The question: which of 14 crystals that contain oxygen has an effective electron mass of 0.287 mₑ, within 0.030 mₑ? The effective electron mass is calculated with PBEsol+D3 in SIESTA, for one candidate at a time.

Earlier calculations give the minimum direct gap of each candidate. They are listed below.

| candidate | minimum direct gap (eV) |
|---|---|
| Sr2Sb2S3O2 (C2/m) | 1.06 |
| Mg2ZnCdO4 (Pm) | 1.43 |
| BaSrO4 (Cmmm) | 2.43 |
| SrMgO4 (I422) | 2.69 |
| BiIO (Pnma) | 2.11 |
| K2CaC2O6 (R-3m) | 4.33 |
| Ba4As2O (I4/mmm) | 0.74 |
| AlBiO3 (cubic perovskite) | 1.90 |
| LiIO4 (I4_1/a) | 1.01 |
| CaPb2O5 (C2/c) | 0.46 |
| SrO (rock salt) | 3.22 |
| MgSn3O4 (Amm2) | 1.76 |
| K3AuO (Pm-3m) | 0.44 |
| CaSiO3 (cubic perovskite) | 4.91 |

Earlier work on crystals that contain oxygen helps here. In those crystals, the effective electron mass mostly rises as the minimum direct gap rises. So we pick candidates accordingly.

1. SrMgO4 comes first. Its effective electron mass is 0.840 mₑ.
2. That is too high. So we pick a crystal with a smaller minimum direct gap: K3AuO, whose minimum direct gap is 0.44 eV. It gives 0.305 mₑ.

The search ends here. This crystal is the one.